Candidates among crystals of space group I-42d for a required band gap

Among 13 crystals of space group I-42d, the one with a band gap of 1.400 eV, within 0.100 eV, was sought. The band gap was calculated for one candidate at a time with HSE06 in the unnamed plane-wave code. The structures used had been relaxed beforehand with r2SCAN. The following table gives the known mean atomic mass of every candidate.

| candidate | mean atomic mass (u) |
|---|---|
| NaAlS2 | 28.5 |
| Ti2GaPt2Sb | 112.9 |
| MgSiAs2 | 50.6 |
| AlAuS2 | 72.0 |
| GaAuSe2 | 106.2 |
| LiAlSe2 | 48.0 |
| AlGaBi2 | 128.7 |
| Hf2InPt2Sb | 164.0 |
| AgPN2 | 41.7 |
| InCuSe2 | 84.1 |
| In2SnTe | 119.0 |
| AlCuSe2 | 62.1 |
| GaCuSe2 | 72.8 |

The selection was guided by earlier results for crystals of space group I-42d, in which a higher mean atomic mass is mostly accompanied by a smaller band gap.

The calculation for In2SnTe, taken first, gave 0.250 eV. This result is too low, so a candidate with a lower mean atomic mass was taken next: GaCuSe2, with a mean atomic mass of 72.8 u. It gave 1.359 eV. At 1.359 eV, the result for GaCuSe2 meets the target, and the search was concluded after two runs.